What we set out to find was the share of S replaced by Te that brought the mean nearest-neighbour distance of Ga2In2Se3S (P3m1) to 2.570 Å within 0.003 Å, using PBE+D3(BJ) calculations in VASP. Only the settings 0, 33.3, 66.7 and 100 % are admissible for the calculations.

At 100 %, the starting point, the calculation gave 2.604 Å.

That first run, at the outermost setting, gave a value that was too high. Nothing lay past it, so we went the other way to 66.7 %, and the result was 2.571 Å.

This was close enough to 2.570 Å, so no further runs were needed.